**A search through crystals that contain iron for a wanted maximum lasting d-shell moment**

In this section I try to find which of 14 crystals that contain iron has a maximum lasting d-shell moment of 2.6 μB to within 0.1 μB, calculating the maximum lasting d-shell moment of one candidate after another with PBEsol+DMFT in w2dynamics. The crystal structures used here had already been relaxed with r2SCAN before these calculations were carried out. The calculations assume a paramagnet at 600 K. The following table summarises the maximum instantaneous d-shell moment of each candidate as known from earlier calculations.

| candidate | structure | max. instantaneous moment of a d shell (μB) |
|---|---|---|
| In12FeOs3 | Amm2 | 1.77 |
| Fe2CoPb | F-43m | 2.78 |
| Fe3Ni7PdPt | Pmmm | 2.86 |
| Fe4C3O | R-3m | 2.13 |
| FePb2 | I4/mcm | 2.66 |
| Ba2SrFe3O9 | P-3m1 | 3.98 |
| V2Zn5Fe | P-4m2 | 2.37 |
| Sr2YFeO6 | Fm-3m | 3.17 |
| SrLuFe2O5 | P4/mmm | 4.15 |
| FeCu3Se2S2 | Cmm2 | 2.68 |
| Fe3As | P6_3/mmc | 2.36 |
| Fe7Ni | Fm-3m | 2.39 |
| Fe7Co | Fm-3m | 2.34 |
| Al4FeOs | Pmc2_1 | 1.73 |

For crystals that contain iron, earlier results indicate that a larger maximum instantaneous d-shell moment usually goes together with a larger maximum lasting d-shell moment. This helped in deciding which candidate to try. The first candidate is FeCu3Se2S2, whose maximum lasting d-shell moment comes out as 2.3 μB. The value is below the target, so the search moves to a candidate with a larger maximum instantaneous d-shell moment. This is Fe3Ni7PdPt, whose maximum instantaneous d-shell moment is 2.86 μB, and it gives 2.7 μB. As this falls within the allowed deviation from 2.6 μB, this crystal is the one that was sought, and the search stopped here.